The runs below seek the biaxial strain in the (001) plane at which AlGa2BN4 (P-42m) has a minimum direct gap of 2.852 eV, within 0.004 eV. All of them were carried out with PBEsol in Quantum ESPRESSO. Calculations in this data set can be run only at 0, +0.75, +1.5 and +2.25 %, and no intermediate settings are available.

Starting at +2.25 %, the value obtained is 2.790 eV. The search began at one end of the settings, where the result turned out too low. Only one direction was left open after that, and the following run, at +1.5 %, gave 2.821 eV. According to a linear estimate based on the last two runs, the target is reached at about +0.75 %. The nearest available setting is +0.75 %, where the result is 2.851 eV. This is within the tolerance of the target, so the search ended here after three runs.